**Strain along [110] under uniaxial stress required for a target minimum direct gap in Cu2HgGeS4 (I-42m)**

Goal: a minimum direct gap of 0.245 eV for Cu2HgGeS4 (I-42m), within 0.005 eV, set by strain along [110] under uniaxial stress. All runs are r2SCAN calculations in GPAW. The answer must come from runs at 0, +0.75, +1.5 and +2.25 %, since these are the only settings that can be computed.

A first calculation at +2.25 % yields 0.210 eV. The opening run at the end of the available range fell short of the target. With one side excluded, +0.75 % is tried next. It gives 0.281 eV. A linear estimate from the last two runs puts the target at about +1.51 %. The run at +1.5 %, the closest setting, gives 0.245 eV. This is close enough to 0.245 eV. The search is complete.